This entry tracks a search over pressure for PbS (rock salt). The target is a density of 7.722 g/cm³ within 0.020 g/cm³, and each run uses r2SCAN in GPAW. Available settings for the runs: 0, 1, 2 and 3 GPa, and no others.

First run at 0 GPa: 7.479 g/cm³. With the value too low and the fact that pressure raises the density, 1 GPa is the next setting to run. It yields 7.604 g/cm³. A straight line through the last two runs reaches the target near 1.9 GPa. The nearest available setting is 2 GPa, which gives 7.723 g/cm³. Close enough to 7.722 g/cm³. Done after three runs.

Every run mentioned above appears in the table below, in run order.

| pressure (GPa) | density (g/cm³) |
|---|---|
| 0 | 7.479 |
| 1 | 7.604 |
| 2 | 7.723 |